We seek the strain along [110] under uniaxial stress at which SrRuO3 (I4/mcm) has a density of 6.74 g/cm³, within 0.01 g/cm³. The calculations use LDA in VASP. The available settings are -1.2, 0, +1.2 and +2.4 %. No others can be used.

First run: at 0 %, the value is 6.80 g/cm³.
The value so far is too high. We know that stretching a crystal usually lowers its density. The next setting is therefore +2.4 %. It gives 6.74 g/cm³.
The target of 6.74 g/cm³ is met within the tolerance. The search stops here.